Which pressure gives AlGaCO (R3m) a maximum zone-centre phonon frequency without LO shift of 779.45 cm⁻¹, to within 6.00 cm⁻¹? This is determined by calculations with MACE-MPA-0 in MACE 0.3.16. Runs are possible at 0, 5, 10 and 20 GPa only.

A first calculation at 5 GPa yields 694.79 cm⁻¹.

Too low. To find the direction, a second run follows at 20 GPa, giving 776.04 cm⁻¹. This is within the tolerance, and the search ends after two runs.